## Selecting from crystals with the cubic Laves structure by maximum zone-centre phonon frequency without LO shift

We look among 9 crystals with the cubic Laves structure for one whose maximum zone-centre phonon frequency without LO shift equals 144.26 cm⁻¹ to within 7.00 cm⁻¹. Each candidate in turn receives a PBEsol calculation in VASP.

The following table gives, for every candidate, the volume per atom known from earlier calculations.

| candidate | volume per atom (Å³) |
|---|---|
| TiCo2 | 11.7 |
| ZrCo2 | 13.1 |
| HfCo2 | 12.9 |
| CaNi2 | 14.7 |
| ScFe2 | 13.3 |
| LaMg2 | 27.3 |
| BaPt2 | 20.5 |
| NbZn2 | 14.5 |
| NaHg2 | 25.1 |

The choice of the next candidate follows a trend seen in earlier results for crystals with the cubic Laves structure: a larger volume per atom mostly comes with a lower maximum zone-centre phonon frequency without LO shift. We begin with ZrCo2, which gives 310.77 cm⁻¹. Too high a value calls for a larger volume per atom. With 25.1 Å³, NaHg2 fits, and its calculation yields 140.53 cm⁻¹. This is the crystal the search looks for, and the search ends after two runs.